**Screening films with (10-10) faces by surface energy**

This search goes through 14 films with (10-10) faces, calculating one surface energy at a time with PBE in VASP 6.6.1, until one comes within 0.10 J/m² of 3.16 J/m². The mean nearest-neighbour distance of each candidate is known from earlier calculations and is listed below.

| candidate | crystal structure | film | mean nearest-neighbour distance (Å) |
|---|---|---|---|
| RhRu2(10-10) | CdI2 type | 11.7 Å | 2.612 |
| MgAl(10-10) | R-3m | 4.4 Å | 2.886 |
| MgTe(10-10) | NiAs type | 18.3 Å | 2.952 |
| PbSnS2(10-10) | R-3m | 7.3 Å | 2.689 |
| YMgTl(10-10) | P-62m | 6.5 Å | 2.989 |
| ZrTiN2(10-10) | R-3m | 3.6 Å | 2.047 |
| VP(10-10) | NiAs type | 5.4 Å | 2.353 |
| YRe2(10-10) | P6_3/mmc | 9.4 Å | 2.728 |
| Hf2TiN3(10-10) | P-3m1 | 5.5 Å | 2.026 |
| TaN(10-10) | NiAs type | 10.1 Å | 2.174 |
| Mg3Cd(10-10) | P6_3/mmc | 10.9 Å | 3.076 |
| Ta2VC3(10-10) | P-3m1 | 5.4 Å | 2.003 |
| Ti2CN(10-10) | P-3m1 | 5.2 Å | 2.053 |
| GaP(10-10) | wurtzite | 10.1 Å | 2.338 |

In earlier results for films with (10-10) faces, the mean nearest-neighbour distance and the surface energy mostly move in opposite directions, so a larger mean nearest-neighbour distance points to a lower surface energy. This guides the choice.

A first calculation for MgTe(10-10) gives 0.41 J/m². Too low. The next choice is Ta2VC3(10-10), with a smaller mean nearest-neighbour distance of 2.003 Å, and it yields 3.19 J/m². That is close enough to 3.16 J/m², and the search among the crystals is complete.